# Choosing the biaxial strain in the (010) plane for NbMo3S8 (Imm2) to reach a set density

We want to find the biaxial strain in the (010) plane at which NbMo3S8 (Imm2) has a density of 4.95 g/cm³, allowing a tolerance of 0.01 g/cm³. The calculations use GFN1-xTB in tblite 0.8.0. Only the settings 0, +0.8, +1.6 and +2.4 % were available for the runs.

A first calculation at 0 % gives a value of 5.09 g/cm³. Because stretching a crystal usually lowers its density, a result that is too high tells us which side of the range to try next. We therefore choose +0.8 % and obtain 5.02 g/cm³.

Based on a linear estimate through the last two runs, the target should lie at about +1.60 %. At +1.6 %, the nearest available setting, the result is 4.95 g/cm³. This lies within the tolerance, which completes the search.